# Search for a specific mean nearest-neighbour distance among crystals that contain magnesium

To find a mean nearest-neighbour distance of 2.456 Å, within 0.040 Å, among 13 crystals that contain magnesium, I ran PET-MAD-S 1.6 calculations in UPET 0.3.1 for one candidate after another. The mean atomic mass of each candidate is already known and is listed below.

| candidate | structure | mean atomic mass (u) |
|---|---|---|
| Ba3Mg2Zr3Sb10 | Amm2 | 108.44 |
| RbKMg2F6 | P4/mmm | 28.72 |
| MgZn5Pb2Te8 | P3m1 | 111.65 |
| MgZnCd2TeS3 | Pm | 67.29 |
| LiMgHg | half-Heusler | 77.28 |
| MgVPO6 | Cm | 22.47 |
| MgCd5Se3S3 | P3m1 | 76.62 |
| MgCu2SeS2 | I-4m2 | 49.08 |
| Mg2AlTl | F-43m | 69.99 |
| Mg3Cd3TeSe2S3 | P31m | 65.99 |
| MgAlInTe2S2 | C2 | 69.35 |
| SrMg2P2 | P-3m1 | 39.64 |
| BaMgF4 | Cmc2_1 | 39.60 |

The choice of the next candidate is guided by earlier results for crystals that contain magnesium, in which a higher mean atomic mass mostly coincided with a larger mean nearest-neighbour distance.

For the first candidate, Ba3Mg2Zr3Sb10, the mean nearest-neighbour distance comes out as 2.992 Å.

That is too high, so the next candidate should have a lower mean atomic mass: MgAlInTe2S2, at 69.35 u. It gave 2.435 Å.

This crystal is accordingly the one that was being looked for, and no further candidates need to be examined.